Which of the crystals that contain nitrogen has the wanted effective electron mass

Among 14 crystals that contain nitrogen, we looked for one with an effective electron mass of 0.105 mₑ, within 0.020 mₑ. The effective electron mass was calculated with SCAN in VASP, candidate by candidate. The band gap of every candidate was already known from earlier calculations. Here they are.

| candidate | structure | band gap (eV) |
|---|---|---|
| In3BN4 | P3m1 | 0.377 |
| NaGeNO | R3m | 0.685 |
| YAl3In4N8 | Cm | 1.305 |
| SrTaNO2 | P4mm | 1.786 |
| GaB2PN2 | P3m1 | 1.041 |
| InAlN2 | P3m1 | 1.334 |
| ScIn5N6 | P31m | 0.931 |
| GaN | zinc blende | 2.033 |
| YIn5N6 | P31m | 0.766 |
| AlIn5N6 | P31m | 0.577 |
| BaTaNO2 | P4mm | 1.846 |
| YGa2InN4 | I-4 | 1.637 |
| YGa3InN5 | Imm2 | 1.159 |
| YScAl2N4 | P4/mmm | 0.840 |

Earlier results for crystals that contain nitrogen showed a pattern. Those with a larger band gap mostly had a larger effective electron mass. This guided the choice.

1. A first calculation on YGa2InN4 gave an effective electron mass of 0.209 mₑ.
2. That was too high. So a crystal with a smaller band gap came next: YAl3In4N8, with 1.305 eV. It gave 0.175 mₑ.
3. A straight line through the last two results put the target at a band gap of about 0.621 eV. Of the crystals left, AlIn5N6 came nearest, with 0.577 eV. It gave 0.076 mₑ.
4. We drew a straight line through the last two results. It reached the target at a band gap of about 0.790 eV. The closest remaining candidate was YIn5N6 (0.766 eV). It gave 0.112 mₑ.

This crystal met the target of 0.105 mₑ. The search ended.